Which of 11 crystals of space group R3m has a maximum zone-centre phonon frequency without LO shift of 775.65 cm⁻¹, within 30.00 cm⁻¹? The maximum zone-centre phonon frequency without LO shift is calculated for one candidate at a time. The calculations use PBE in CP2K 2026.2. For each candidate, the mean atomic mass is known in advance. It is shown below.

| candidate | mean atomic mass (u) |
|---|---|
| AlBSbAs | 58.6 |
| CaZnAsI | 76.8 |
| SiGe9 | 68.2 |
| LiYTe2 | 87.8 |
| AlBN2 | 16.5 |
| CdPbTeS | 119.8 |
| Ga2CO | 41.9 |
| InBSbAs | 80.6 |
| GaBSbAs | 69.3 |
| Bi5Sb3 | 176.3 |
| AlInAs2 | 72.9 |

Earlier results cover crystals of space group R3m. In them, the maximum zone-centre phonon frequency without LO shift is mostly lower where the mean atomic mass is higher. This helps decide which candidate to try. First comes CdPbTeS. Its result is 166.37 cm⁻¹. That is too low. So the next crystal should have a lower mean atomic mass. The choice is Ga2CO, with a mean atomic mass of 41.9 u. It gives 645.06 cm⁻¹. Use a straight line through the two latest results. It suggests a mean atomic mass of about 20.6 u. The nearest candidate left is AlBN2, at 16.5 u. It gives 1005.63 cm⁻¹. In all, three runs were made. None of them gave the wanted crystal. By the rule that guided the search, its mean atomic mass should be between 16.5 u and 41.9 u. No untried candidate has a mean atomic mass in that range. The closest value, 645.06 cm⁻¹, was found for Ga2CO.